Searching crystals of space group P-6m2 that contain indium for a chosen elastic constant C44

Which of 11 crystals of space group P-6m2 that contain indium has an elastic constant C44 of 32.62 GPa, within 2.00 GPa? To answer this, we calculate the elastic constant C44 with PET-OMat-S in UPET, one candidate at a time.

The table below lists the mean nearest-neighbour distance of each candidate, taken from earlier calculations.

```json
[
  {"candidate": "In2AgAuSn2", "mean nearest-neighbour distance (Å)": 3.0243},
  {"candidate": "ScVInC", "mean nearest-neighbour distance (Å)": 2.3641},
  {"candidate": "ScTaInC", "mean nearest-neighbour distance (Å)": 2.4398},
  {"candidate": "In2NiSnO6", "mean nearest-neighbour distance (Å)": 2.0428},
  {"candidate": "In2Ni3Cu", "mean nearest-neighbour distance (Å)": 2.5448},
  {"candidate": "InNi4", "mean nearest-neighbour distance (Å)": 2.5167},
  {"candidate": "ScInN2", "mean nearest-neighbour distance (Å)": 2.1686},
  {"candidate": "TiIn2CoN4", "mean nearest-neighbour distance (Å)": 2.0506},
  {"candidate": "Mg2In3Ag3", "mean nearest-neighbour distance (Å)": 2.9899},
  {"candidate": "ScNbInC", "mean nearest-neighbour distance (Å)": 2.4525},
  {"candidate": "MgTiIn2N4", "mean nearest-neighbour distance (Å)": 2.0901}
]
```

Since earlier results for crystals of space group P-6m2 that contain indium show that a larger mean nearest-neighbour distance mostly goes with a lower elastic constant C44, we can use the mean nearest-neighbour distance to guide the choice.

The search starts with In2Ni3Cu, which gives 14.91 GPa.

Below the target: a smaller mean nearest-neighbour distance is needed, and ScTaInC, at 2.4398 Å, gives 61.90 GPa.

Joining the last two results with a straight line points to a mean nearest-neighbour distance near 2.5052 Å. The closest remaining candidate is InNi4, at 2.5167 Å, which yields 57.88 GPa.

After three runs, it is worth taking stock. The rule behind the search, together with the values computed so far, places the wanted mean nearest-neighbour distance between 2.5167 Å and 2.5448 Å. None of the candidates left to try has a value in that interval, so the search stops at this point. Of the crystals computed, In2Ni3Cu came closest, at 14.91 GPa.